At which strain along [0001] under uniaxial stress does the elastic constant C13 of GaN (wurtzite) come to 104.0 GPa, within 1.0 GPa? We answer this with PBEsol runs in Quantum ESPRESSO. The only settings we can calculate are -1.6, -0.8, 0, +0.8 and +1.6 %.

First run at −1.6 %: 107.4 GPa.

At the extreme setting tried first, the value is too high, so only one direction is open. The next run takes 0 % and returns 94.1 GPa.

The target lies between the results at −1.6 % and 0 %, so we run next at −0.8 %, between them. It gives 100.7 GPa.

The target of 104.0 GPa lies between the results for −1.6 % and −0.8 %, which are neighbouring settings, but neither result falls within the tolerance. The closest is −0.8 %, with 100.7 GPa. A straight line between the two results reaches the target at about −1.19 %. The search ends without a match.

All runs so far appear here in order:

| strain (%) | C13 (GPa) |
|---|---|
| −1.6 | 107.4 |
| 0 | 94.1 |
| −0.8 | 100.7 |